### The share of Y replaced by Ga at which Y2O3 (R-3c) reaches a target density

The question here is which share of Y replaced by Ga gives Y2O3 (R-3c) a density of 5.577 g/cm³, to within 0.060 g/cm³. Calculations with PBEsol, run in VASP 6.6.1, are used to answer it. Calculations are available only at the following settings: 0, 25, 50, 75 and 100 %.

Starting at 100 %, the result is 6.394 g/cm³. The value obtained at the extreme setting used first is too high. This leaves only the settings on one side to be examined, beginning with 50 %, for which the calculation gives 6.109 g/cm³. The change was in the right sense but too small. A run further along, at 25 %, returns 5.548 g/cm³. That is within the tolerance, and no further run is needed. Between the runs, an interpolation places the exact value of 5.577 g/cm³ near 26.3 %.

To close the protocol, the runs are listed below in the same order in which they were made.

| share replaced (%) | density (g/cm³) |
|---|---|
| 100 | 6.394 |
| 50 | 6.109 |
| 25 | 5.548 |